The goal is to find, among 11 crystals that contain nickel, a crystal with a volume per atom of 16.25 Å³. A deviation of 0.20 Å³ is accepted. The volume per atom of each candidate is computed separately with PET-MAD-S 1.6 in UPET 0.3.1.

Below, the candidates are listed with their known mean atomic mass.

| candidate | structure | mean atomic mass (u) |
|---|---|---|
| Ni2RuSi6 | Immm | 43 |
| YNi2Si2 | I4/mmm | 52 |
| ZnNiSn8 | C222 | 107 |
| Ni2SiGe | Pmn2_1 | 55 |
| NiAs2 | Pnnm | 70 |
| GaNi2Bi | Pmc2_1 | 99 |
| In5Ni2AuPd2 | Pm | 110 |
| Co2NiMo2Si4 | P3m1 | 53 |
| Al3Ni | I4/mmm | 35 |
| Co2NiPbO4 | P2/m | 56 |
| NiPdAs | P-62m | 80 |

Among crystals that contain nickel, a higher mean atomic mass mostly goes with a larger volume per atom. The search uses this rule to choose the next candidate.

We start with Ni2SiGe. The calculation gives 12.60 Å³. This is too low. A crystal with a higher mean atomic mass is next: NiAs2, with 70 u. It gives 16.31 Å³. This matches the target of 16.25 Å³ within the tolerance. It is the crystal that was sought.